Matching a required density of states near the Fermi level among crystals of space group P4/mbm

Which of 11 crystals of space group P4/mbm has a density of states near the Fermi level of 0.18 states/eV per atom, within 0.02 states/eV per atom? The density of states near the Fermi level is calculated with PBE in GPAW, one candidate at a time. From earlier calculations, the candidates have the following values of mean nearest-neighbour distance:

```
candidate  mean nearest-neighbour distance (Å)
Ta3Ga2                                   2.586
Y2AgGe2                                  2.761
LaB2C2                                   1.798
Sc2Ag2Sn                                 2.844
Ga3Ge2                                   2.757
Zr2FeB2                                  2.222
Zr2InNi2                                 2.666
Zr2InAu2                                 2.834
YB2C2                                    1.755
Y2TiGe2                                  2.772
Lu2InNi2                                 2.701
```

Among crystals of space group P4/mbm, a larger mean nearest-neighbour distance has mostly gone with a higher density of states near the Fermi level in earlier results, and the search uses this as a guide.

1. For the first candidate, Ga3Ge2, the density of states near the Fermi level comes out as 0.48 states/eV per atom.
2. Too high, so the search moves to a smaller mean nearest-neighbour distance. The choice is LaB2C2, with 1.798 Å, which gives 0.20 states/eV per atom.

This is the crystal that was looked for, and the search stops here.